## Searching among crystals that contain strontium for a set value of bulk modulus

The goal is to find, among 8 crystals that contain strontium, a crystal with a bulk modulus of 32.4 GPa. A deviation of 3.0 GPa is accepted. The bulk modulus of each candidate is computed separately with SevenNet-l3i5 in SevenNet.

The formation energy of each candidate is known from earlier calculations. The values are listed below.

| candidate | structure | formation energy (eV/atom) |
|---|---|---|
| SrZrO3 | cubic perovskite | -3.1902 |
| Sr4NbBiO8 | C2/m | -2.4356 |
| Sr2HfMoN4 | C2/m | -0.9616 |
| Sr3HfTi2O9 | P-3m1 | -3.2110 |
| SrMg4Ti | P-6m2 | 0.1460 |
| BaSrHfTiO6 | F-43m | -3.2342 |
| Sr2TiGeO6 | Fm-3m | -2.6971 |
| Sr2SiGeO6 | Pmma | -2.4374 |

Within crystals that contain strontium, the formation energies and bulk moduli from earlier results mostly move in opposite directions. A higher formation energy thus points to a lower bulk modulus. This guides which candidate is tried next.

The first candidate is SrZrO3. Its bulk modulus comes out as 154.1 GPa. Too high, so we move to a higher formation energy. The candidate is SrMg4Ti, at 0.1460 eV/atom. The calculation yields 30.7 GPa. The tolerance is met by this crystal. The search took two runs in total.